### The maximum zone-centre phonon frequency without LO shift of crystals that contain titanium: finding a match to a target

The task: find which of 10 crystals that contain titanium reaches a maximum zone-centre phonon frequency without LO shift of 641.1 cm⁻¹, within 20.0 cm⁻¹, calculating one candidate at a time with MACE-MPA-0 in MACE 0.3.16. For each candidate, the bulk modulus is known from earlier calculations:

| candidate | bulk modulus (GPa) |
|---|---|
| Ti6CN5 (C2/m) | 266.28 |
| Ti5Ni3 (P4/mmm) | 136.42 |
| HfTiSiGeO8 (I-4m2) | 206.86 |
| HfTiNb2N4 (Pmm2) | 300.24 |
| TiNb2GeC4 (P3m1) | 154.37 |
| TiTaGe2 (R-3m) | 142.55 |
| ZrTiCo4Si4 (C2/m) | 187.91 |
| TiNbPC (P4/mmm) | 210.79 |
| Sr2HfTiO6 (P4/m) | 162.58 |
| HfTi2CN2 (P-3m1) | 260.47 |

In earlier results for crystals that contain titanium, bulk modulus and maximum zone-centre phonon frequency without LO shift mostly rise together, a higher bulk modulus coming with a higher maximum zone-centre phonon frequency without LO shift. The next candidate is chosen accordingly. The search starts with TiTaGe2: 249.4 cm⁻¹. Too low. Moving to a higher bulk modulus, the next candidate is HfTi2CN2 (260.47 GPa), which yields 579.2 cm⁻¹. Through the last two results, a straight line meets the target near a bulk modulus of 282.60 GPa. Ti6CN5, with 266.28 GPa, is closest of those left and gives 640.2 cm⁻¹. This crystal is the one looked for, found after three runs.